To find which of 9 crystals of space group R-3 that contain oxygen reaches a mean nearest-neighbour distance of 1.937 Å within 0.008 Å, the mean nearest-neighbour distance is calculated for one candidate after another with MACE-MPA-0+D3(BJ) in MACE.

For all candidates, the mean atomic mass is known beforehand:

```
candidate      mean atomic mass (u)
ScInO3                         41.6
La2MnZnO6                      49.4
ScAlO3                         24.0
ScGaO3                         32.5
Ba6Na2BiAsO12                  61.2
Ca2ScBiO6                      43.0
CaTiO3                         27.2
CdTiO3                         41.7
Y2AlGaO6                       37.1
```

Trend from earlier results, limited to crystals of space group R-3 that contain oxygen: higher mean atomic mass, mostly larger mean nearest-neighbour distance. Candidates are picked accordingly.

Run 1 is Ca2ScBiO6. Its mean nearest-neighbour distance is 2.146 Å.

The value is above the target, so ScAlO3 comes next. Its mean atomic mass, 24.0 u, is lower, and its result is 1.921 Å.

A linear estimate from the last two results gives a mean atomic mass of about 25.4 u. The closest remaining candidate is CaTiO3 (27.2 u), which yields 1.961 Å.

Outcome: none. Interval for the mean atomic mass, from the results and the search rule: 24.0 u to 27.2 u. Untried candidates in that interval: none. Closest result: ScAlO3, 1.921 Å.